Of 13 crystals of space group Cmcm that contain silver, we looked for one with a formation energy of -0.344 eV/atom to within 0.040 eV/atom, calculating the formation energy with r2SCAN in VASP for one candidate at a time.

From earlier calculations, the candidates had the following values of volume per atom:

```
candidate  volume per atom (Å³)
LiAg                       16.6
CsAg2I2Br                  39.8
LiAgPdH2                   10.8
CsAg2Cl3                   30.9
MgZn3Ag2                   16.1
Li2AgBi                    21.8
K2AgP                      28.1
CsAg2Br3                   34.8
CrAg2O4                    13.8
CuAgSe                     20.1
Ag2S                       20.4
CuAgS                      18.3
YAg                        24.6
```

For crystals of space group Cmcm that contain silver, a larger volume per atom had mostly come with a lower formation energy in earlier results, so the search followed that trend.

1. First, CuAgSe was calculated and gave -0.113 eV/atom.
2. This was too high, so the next candidate had a larger volume per atom: YAg, at 24.6 Å³. It gave -0.324 eV/atom.

This crystal was the one sought, which ended the search.